At what pressure does the lattice parameter a of Co2NiIr (P4/mmm) reach 2.584 Å, within 0.002 Å? We answer this with PBE calculations in VASP 6.6.1. Runs are limited to 0, 4, 8, 12 and 16 GPa, and no intermediate settings are available.

The initial calculation at 16 GPa yields 2.556 Å.

Physically, pressure usually shortens the lattice parameters. As the value so far is too low, the next run was made with 12 GPa, which yields 2.564 Å.

The direction was correct, but the step was not large enough, so a run at 8 GPa follows. It yields 2.574 Å.

The last two results define a straight line that meets the target at about 4.0 GPa. At 4 GPa, the nearest setting available, the value is 2.584 Å.

The result is within the tolerance of the target value, so no further runs are needed.